Here we search for the thickness of a film with (001) faces that gives TaSi2 (I4/mmm) a density of states near the Fermi level of 0.36 states/eV per atom, within 0.02 states/eV per atom, using r2SCAN in GPAW 26.7.0. The structures themselves were relaxed with PBEsol, not with the method used for the values. Keep in mind that runs can be done at 4.1, 8.2, 12.2 and 16.3 Å and nowhere in between.

The search begins at 4.1 Å, which gives 0.66 states/eV per atom. The first result, taken at an end of the range, was too high. That leaves settings on one side only, so we go on with 8.2 Å, which yields 0.36 states/eV per atom. That is close enough to the target of 0.36 states/eV per atom, and we are done after two runs.